Target: an electronic permittivity of 5.80, within 0.07, among 11 crystals of space group R-3. Each candidate is calculated with PBEsol in VASP, one after the other. Earlier calculations provide the minimum direct gap for the candidates as follows.

| candidate | minimum direct gap (eV) |
|---|---|
| Na2TaNbO6 | 2.3 |
| MgHfB2O6 | 5.1 |
| AlInO3 | 2.8 |
| MgZrB2O6 | 4.4 |
| La2ScAlO6 | 4.4 |
| MgSiO3 | 6.1 |
| Al3InO6 | 3.8 |
| CaMgSi2O6 | 5.3 |
| LiNbO3 | 4.0 |
| MgTiB2O6 | 3.0 |
| Ga2O3 | 2.9 |

The choice of candidate follows a trend from earlier results for crystals of space group R-3: where the minimum direct gap is larger, the electronic permittivity is mostly lower.

For MgZrB2O6, the first candidate, the result is 3.65.

The result lies below the target. Next is Na2TaNbO6, whose minimum direct gap of 2.3 eV is smaller, and the calculation gives 5.75.

With this value inside the tolerance, the crystal is the one sought, and the workflow finishes after two runs.